To find the share of S replaced by Se at which ZnS (zinc blende) has a band gap of 1.68 eV within 0.04 eV, runs at several settings are calculated with LDA (VWN) in FLEUR. The crystal structures had been relaxed with PBEsol before these calculations. Calculations are available only at 0, 25, 50 and 100 %.

At 100 %, the first calculation gives 1.11 eV.

The search began at the end of the range of settings, where the result came out too low. This leaves settings on one side only. With 50 % the calculation gives 1.44 eV.

Drawing a straight line through the last two results puts the target near 14 %. The run is made at 25 %, the nearest available setting, and gives 1.69 eV.

That is close enough to the target of 1.68 eV, and the search stops here.

For reference, the runs are summarized below in the order in which they were performed.

```
share replaced (%),band gap (eV)
100,1.11
50,1.44
25,1.69
```